At which biaxial strain in the (0001) plane does the minimum direct gap of RbKSn2O3 (R-3m) reach 1.601 eV, within 0.005 eV? Runs with HSE06@PBE in GPAW answer this. The crystal structures were relaxed beforehand with PBEsol. Only the settings -1, -0.5, 0, +0.5 and +1 % are available for calculation, and no values in between can be run.

The search begins at 0 %, with a result of 1.625 eV. The value is too high. One run gives no direction, so the next run is at −1 %, giving 1.575 eV. Drawing a straight line through the last two results puts the target near −0.48 %. The run at −0.5 %, the nearest setting, gives 1.599 eV. That result is within the tolerance, and the search stops after three runs.